Among 10 crystals of three elements, a crystal is sought whose mean nearest-neighbour distance equals 1.68 Å, within 0.03 Å. Each candidate is calculated in turn with TM in VASP 6.6.1. The mean atomic mass is already known for every candidate and is listed below.

```
candidate  structure  mean atomic mass (u)
Sc2AsS          R-3m                  49.2
ZnBeTe2          R3m                  82.4
BiFeO3           R3c                  62.6
AlCuRh2       P4/mmm                  74.1
Si2N2O        Cmc2_1                  20.0
LaZnSi      P6_3/mmc                  77.5
SrPd2O6        P-31m                  44.1
RePbF6          R-3m                  63.4
Hf3GeO8         Immm                  61.3
HgZnTe2        P-4m2                 130.3
```

For crystals of three elements, earlier results indicate that the mean nearest-neighbour distance is mostly larger where the mean atomic mass is higher. This trend guides the choice. First in line is BiFeO3. Its calculated mean nearest-neighbour distance is 2.03 Å. A lower mean atomic mass is needed after this high result, and SrPd2O6, at 44.1 u, is calculated next, giving 2.03 Å. The value is above the target. Moving to a lower mean atomic mass, the search turns to Si2N2O (20.0 u), which gives 1.67 Å. With this value inside the tolerance, the search is complete after three runs.